## Selection of crystals of four elements by volume per atom

The search seeks, among 12 crystals of four elements, one with a volume per atom of 22.2 Å³ to within 0.6 Å³, calculating each candidate in turn with rev-vdW-DF2 in VASP.

Each candidate's mean atomic mass, known in advance, is given below.

| candidate | mean atomic mass (u) |
|---|---|
| HfMoTe3Se (P3m1) | 122.70 |
| ScGaGe2Te5 (R3m) | 99.77 |
| PtSi2SnC2 (P3m1) | 65.66 |
| MnGeSeS (Pmn2_1) | 59.65 |
| Ga2GeBi2Te7 (P3m1) | 126.94 |
| WSn3SeS7 (P3m1) | 70.28 |
| TiMoTeSe3 (P2_1/m) | 84.72 |
| Sr3Co2S5Cl2 (I4/mmm) | 50.99 |
| TiMoTe2Se2 (P3m1) | 92.83 |
| Zr2Mo3Sn2C3 (P3m1) | 74.38 |
| MgCdSnO3 (P4mm) | 50.57 |
| Ge2Sb4Te7Se (Pm) | 114.61 |

For crystals of four elements, earlier results indicate that the volume per atom mostly rises with the mean atomic mass: a higher mean atomic mass usually means a larger volume per atom. This informs the selection.

1. For MgCdSnO3, the first candidate, the volume per atom comes out as 16.2 Å³.
2. Since the value is too low, Zr2Mo3Sn2C3 follows, with its higher mean atomic mass of 74.38 u. The result is 18.0 Å³.
3. To raise the result, ScGaGe2Te5, with a higher mean atomic mass of 99.77 u, is calculated next: 28.2 Å³.
4. The last two results, joined by a straight line, point to a mean atomic mass near 84.83 u. Among those left, TiMoTeSe3 at 84.72 u is closest, and it gives 22.1 Å³.

This meets the target of 22.2 Å³ within the tolerance, so the crystal is the one looked for.